## Finding the biaxial strain in the (010) plane that gives ZrSi5N8 (Pm) its wanted band gap

Which biaxial strain in the (010) plane gives ZrSi5N8 (Pm) a band gap of 2.37 eV, within 0.04 eV, is the question here, and calculations with PBE in VASP 6.6.1 settle it. Runs are available at -1.5, 0, +1.5 and +3 % and at no other settings.

Starting at 0 %, we find 2.59 eV. We need a second point to find the direction, as the result is too high. At +1.5 %, the calculation yields 2.36 eV. With this result inside the tolerance, the search concludes.